The task: among 9 crystals that contain molybdenum, find a crystal with a band gap of 1.240 eV, within 0.010 eV. VASP 6.6.1 with G0W0@PBE calculates one candidate after another. We use crystal structures that r2SCAN+D3(BJ) relaxed beforehand.

The known mean atomic mass of all candidates appears in the following table.

| candidate | mean atomic mass (u) |
|---|---|
| W3MoTe3SeS4 (Pm) | 103.12 |
| Mo2SeS3 (P2_1/m) | 61.18 |
| W3MoSe4S4 (Pm) | 90.97 |
| W3MoTe4S4 (Pm) | 107.18 |
| WMoSeS3 (Cm) | 75.82 |
| Mo2Se3S (P3m1) | 76.81 |
| W3MoTe2Se5S (Pm) | 110.80 |
| WMoSe2S2 (Pm) | 83.64 |
| W3MoTeSe3S4 (Pm) | 95.02 |

Earlier results for crystals that contain molybdenum show that those with a higher mean atomic mass mostly have a smaller band gap, and this guides the choice of the next candidate.

For WMoSe2S2, the first candidate, the calculated band gap is 1.306 eV. This is too high, so the next candidate has a higher mean atomic mass: W3MoSe4S4, with 90.97 u. It gives 1.256 eV. A linear estimate gives a mean atomic mass of about 93.32 u. W3MoTeSe3S4 comes nearest among the remaining candidates, with 95.02 u, and its result is 1.093 eV. The results collected so far and the rule behind the search point to a mean atomic mass between 90.97 u and 95.02 u. The untried candidates do not reach into this window, so the search closes without a find. Of the crystals computed, W3MoSe4S4 comes closest, with 1.256 eV.